Among 10 crystals of space group Cm, one with a band gap of 1.13 eV, within 0.03 eV, is sought. Calculations with PBE+D3(BJ) in SIESTA 5.4.2 are run one candidate at a time. The formation energy of every candidate is known from earlier calculations. We list them below.

| candidate | formation energy (eV/atom) |
|---|---|
| AlGaIn2TeSe3 | -0.476 |
| Al5Ga3SbP7 | -0.420 |
| Al2GaInO6 | -2.258 |
| Ga4TeSe3 | -0.506 |
| MgSn3O4 | -1.463 |
| MgZn6CdO8 | -1.556 |
| Al3Ga2InSe4S2 | -0.689 |
| AlGaInSe2S | -0.663 |
| Al2GaSe2S | -0.728 |
| Cd6Te3Se2S | -0.426 |

For crystals of space group Cm, earlier results link the formation energy and the band gap. A higher formation energy mostly means a smaller band gap. The choice of candidates follows this rule. For Cd6Te3Se2S, the first candidate, the calculated band gap is 0.46 eV. This is too low, so the next candidate has a lower formation energy: MgSn3O4, with -1.463 eV/atom. It gives 1.14 eV. This is the crystal we were looking for. No more candidates are needed.